**Searching among films with (110) faces for a prescribed electron affinity**

Which of 12 films with (110) faces has an electron affinity of 5.15 eV, within 0.08 eV, is examined here with PBE+D3(BJ) in VASP 6.6.1, the electron affinity being calculated for one candidate at a time. The geometries used here had been obtained beforehand by relaxation with PBE. As a starting point, the band gap of each candidate, as determined in earlier calculations, is shown below.

```
candidate        crystal structure                     film  band gap (eV)
SnSeS(110)                    Imma                    8.1 Å          0.669
AgGaS2(110)                  I-42d                    6.1 Å          1.897
AlCuTe2(110)                 I-42d                    8.6 Å          0.992
Al3PN2(110)                 Cmc2_1                   15.1 Å          2.361
CdTe(110)              zinc blende                   11.7 Å          1.258
MgO(110)                 rock salt                   16.5 Å          2.099
Na2LiGaAs2(110)               Cmce                   13.9 Å          0.709
KAg3Se2(110)                  C2/m                   12.7 Å          1.510
GaAs(110)              zinc blende                   14.2 Å          0.727
Si4SeO7(110)                     –  12 Å, Se at the surface          2.669
Na2ClF(110)                 P4/mmm                   13.3 Å          4.972
CdS(110)               zinc blende                   16.5 Å          1.372
```

Among films with (110) faces, a larger band gap has been found in earlier results to go mostly with a smaller electron affinity, and the selection was guided accordingly.

A value of 3.30 eV is found for the first candidate, Al3PN2(110).

This result is too low, so a crystal with a smaller band gap is taken next: SnSeS(110), with a band gap of 0.669 eV. It gives 5.16 eV.

The candidate meeting the target is SnSeS(110), with 5.16 eV.